Target: a minimum direct gap of 1.523 eV within 0.100 eV, among 13 crystals that contain yttrium. Each candidate is calculated in turn with PBEsol in Elk 10.4.9. The structures used here are those relaxed with r2SCAN.

The table gives the mean atomic mass, already known, for every candidate.

| candidate | structure | mean atomic mass (u) |
|---|---|---|
| Y2S3 | P-3m1 | 54.8 |
| YScAlN3 | P3m1 | 33.8 |
| YScAlN3 | Imm2 | 33.8 |
| YTaO4 | P-4m2 | 55.6 |
| YSc3In2N6 | Amm2 | 44.8 |
| YSc2AlN4 | Pmmm | 32.7 |
| Y2Sc5InN8 | C222 | 39.3 |
| Y3AlN4 | Cm | 43.7 |
| YScInN3 | Imm2 | 48.5 |
| Y2Sc5GaN8 | C222 | 36.5 |
| YSc2InN4 | Pmmm | 43.7 |
| Y2O3 | P-3m1 | 45.2 |
| Y3ScGa2N6 | C2/m | 44.6 |

Earlier results for crystals that contain yttrium show that a higher mean atomic mass mostly goes with a larger minimum direct gap. This guides the choice among the candidates.

The search starts with Y2Sc5GaN8, whose minimum direct gap comes out as 0.278 eV. To bring the value up, Y3ScGa2N6 with a higher mean atomic mass (44.6 u) is calculated next: 1.221 eV. A linear estimate from the last two results places the target near a mean atomic mass of 47.2 u. The closest remaining candidate is YScInN3, at 48.5 u, giving 1.477 eV. The result is within the tolerance, and this crystal is the one sought.